Using r2SCAN in VASP, we look for the biaxial strain in the (010) plane at which the volume per atom of CaMgMo2N6 (Cm) comes to 13.686 Å³, with a tolerance of 0.030 Å³. Our runs are limited to the settings -2, -1, 0, +1 and +2 %.

The search starts at 0 %, where the result is 13.988 Å³. The current value is too high, and stretching a crystal usually gives it more volume. The next setting is therefore −2 %. It returns 13.675 Å³. The search stops here, with two runs in total, because this value matches 13.686 Å³ closely enough.